Which thickness of a film with (110) faces brings the minimum direct gap of InAs (zinc blende) to 1.073 eV, within 0.060 eV, can be answered with HSE06 calculations in VASP, and that is what was done here. Before these calculations, all structures had been relaxed with r2SCAN. We can run the calculation at 4.3, 8.6, 12.9 and 17.2 Å and at no other setting.

The search begins at 4.3 Å, which gives 2.272 eV. The first run used the setting at the very end of the range, and its result was too high, so the search continued with the settings on the only side left, beginning with 8.6 Å. It gave 1.494 eV.

Continuing in the same direction to 17.2 Å, since the previous step did not go far enough, gives 1.031 eV. That is within the tolerance of the target, so the search stops here.